Selection among crystals that contain titanium by density

We sought, among 11 crystals that contain titanium, one with a density of 9.5 g/cm³, within 0.3 g/cm³. The density was calculated for one candidate at a time, using PET-OMAD-S in UPET.

For every candidate, the mean atomic mass is available beforehand, as listed below.

```
candidate     structure  mean atomic mass (u)
TiTaW2           P4/mmm                149.12
Ti4GeC3           P-43m                 37.52
Hf2TiN3            P2/m                 74.48
ZrTi3Si4             Pm                 43.40
Ti2SiC             Imm2                 33.96
TiTaC2             C2/m                 63.21
Ti7MoN8            P2/m                 33.94
TiMoC2           P4/mmm                 41.96
Zr3Ti2Pb5O15         Cm                 65.82
RbTi2PC            P4mm                 44.84
TiAlCu2         Heusler                 50.49
```

In earlier results for crystals that contain titanium, those with a higher mean atomic mass were mostly found to have a higher density, and the candidates were selected accordingly. Starting with Hf2TiN3, we obtain a density of 11.5 g/cm³. Next, TiAlCu2 was chosen for its lower mean atomic mass of 50.49 u, since the previous value was too high. It yields 6.3 g/cm³. From the last two results, a straight line meets the target at a mean atomic mass of roughly 65.25 u. Among those left, Zr3Ti2Pb5O15 is nearest with 65.82 u, and its result is 8.0 g/cm³. With the results in hand and the search rule applied, the wanted crystal is expected to have a mean atomic mass between 65.82 u and 74.48 u. Among the candidates not yet tried, none lies in that range, and the search therefore ends here. The closest value was found for Zr3Ti2Pb5O15, namely 8.0 g/cm³.